Tuning the lattice parameter c of Ir (hcp) by pressure

Find the pressure at which Ir (hcp) has a lattice parameter c of 4.337 Å, within 0.003 Å. The runs use LDA in SIESTA. The search is restricted to 0, 5, 10, 15 and 20 GPa, since no other settings can be run.

The first run, at 0 GPa, gives 4.389 Å. With the value too high and given that pressure usually shortens the lattice parameters, the search moves to 10 GPa. Result: 4.356 Å.

A linear estimate gives about 15.8 GPa. The nearest setting that can be run is 15 GPa. It gives 4.338 Å. The result meets the target 4.337 Å within the tolerance, so no further run is needed.